## The transverse speed of sound of crystals with the antifluorite structure: locating a target value

This example searches among 9 crystals with the antifluorite structure. The goal is a transverse speed of sound of 1.5 km/s, within 0.2 km/s. Each run calculates one candidate with r2SCAN in the unnamed code.

Each candidate comes with a known mean atomic mass, shown in the table.

```
candidate  mean atomic mass (u)
Ir2Sb                       169
Be2C                         10
Ga2Au                       112
Ga2Pt                       112
Mg2C                         20
Mg2Ge                        40
Ca2Ge                        51
Co2B                         43
K2O                          31
```

Among crystals with the antifluorite structure, a higher mean atomic mass mostly goes with a lower transverse speed of sound. This is known from earlier results, and it guides our choice. Start with Ca2Ge. Its transverse speed of sound is 3.1 km/s. We are too high. A crystal with a higher mean atomic mass should help. Ga2Pt has 112 u and gives 1.5 km/s. So this is the crystal we wanted. The search took two runs.